## Screening crystals that contain indium by formation energy

Which of 13 crystals that contain indium has a formation energy of −2.414 eV/atom, within 0.040 eV/atom? We calculate the formation energy for one candidate at a time, with PBE in VASP. The mean atomic mass of every candidate is already known. The table lists it.

```
candidate	mean atomic mass (u)
Al3InO6 (Pm)	29.18
Dy3In3Co2Pt (P-62m)	127.21
InSn2 (P2_1)	117.41
In4AuPt (R-3m)	141.89
In5Sb2As3 (C2)	104.24
InPt6Bi (P4/mmm)	186.78
Ce2InCoAg (Pmc2_1)	112.37
InAu2 (P6_3/mmc)	169.59
Y3InN4 (C2/m)	54.70
Na5In3O4 (Fmmm)	43.62
SrIn4Ni (Cmcm)	100.93
La2Ga5In5Co (I-4m2)	96.88
In8CoCuPd2 (P422)	104.49
```

Earlier results for crystals that contain indium show that those with a higher mean atomic mass mostly have a higher formation energy. We use this to guide the choice.

In4AuPt goes first. It gives −0.359 eV/atom. We need a lower value, so we move to a lower mean atomic mass. Al3InO6 has 29.18 u and gives −2.416 eV/atom. That matches the target of −2.414 eV/atom, and we stop here after two runs.